# Which value of the biaxial strain in its plane brings W2SeS3 (single layer) to the wanted band gap

My goal was a band gap of 1.3 eV for W2SeS3 (single layer), within 0.1 eV, by adjusting the biaxial strain in its plane. I did the calculations in VASP at the PBE level. Of all the settings, only 0, +1, +2 and +4 % are open to me for runs.

My first run, at 0 %, gave 1.7 eV. The value from my first run was too high, and that run had used the last setting available in that direction. That left one side only, so I tried +2 % and got 1.3 eV. That falls within the tolerance, so I did not need further runs. It took two runs in all.